To find a crystal with a shear modulus of 61.65 GPa (tolerance 4.00 GPa) among 12 crystals of space group Im-3m, we calculated candidates individually with PBEsol in VASP.

For each candidate, the table below lists the volume per atom from earlier calculations.

```
candidate  volume per atom (Å³)
Al4NiOs3                  13.11
AlRu4Si3                  12.42
Cs3RbBr4                  37.37
Al3Ni4Sn                  12.64
Al4NiRh3                  12.88
Al4Ru3Os                  13.25
Cs4I3Br                   44.28
AlGa3Ir4                  13.69
Al3GaIr4                  13.47
Ti4FeRe3                  14.19
Cs4I3Cl                   43.51
CsK3Au4                   31.16
```

Earlier results for crystals of space group Im-3m show that those with a larger volume per atom mostly have a lower shear modulus, and this trend guided the choice of candidates.

Starting with Al4Ru3Os, we obtain a shear modulus of 118.50 GPa. With the value above the target, we turned to CsK3Au4, whose volume per atom is larger at 31.16 Å³, giving 9.24 GPa. The result falls short of the target. Moving to a smaller volume per atom, we calculated AlGa3Ir4 (13.69 Å³) and obtained 64.01 GPa. This crystal is therefore the one sought, and the search ended after three runs.